### Formation energy of TaNb3O8 (Pmmm) as a function of share of Nb replaced by Ti

For TaNb3O8 (Pmmm), we look for the share of Nb replaced by Ti at which the formation energy equals -3.0830 eV/atom within a tolerance of 0.0200 eV/atom. The answer is found by running r2SCAN calculations in GPAW 26.7.0 at several settings. The settings available for runs are 0, 33.3, 66.7 and 100 %, and each run uses exactly one of them.

Starting at 100 %, the value obtained is -3.1956 eV/atom.

The search began at one end of the settings, where the result turned out too low. Only one direction was left open after that, and the following run, at 33.3 %, gave -2.9205 eV/atom.

From a straight line through the previous two points, the target should lie at about 73 %. The run at 66.7 %, the closest setting available, returns -3.0780 eV/atom.

The result falls within the tolerance around the target -3.0830 eV/atom, which ended the search after three runs.

The runs described above are summarised in the table that follows, listed in the order in which they were run.

| share replaced (%) | formation energy (eV/atom) |
|---|---|
| 100 | -3.1956 |
| 33.3 | -2.9205 |
| 66.7 | -3.0780 |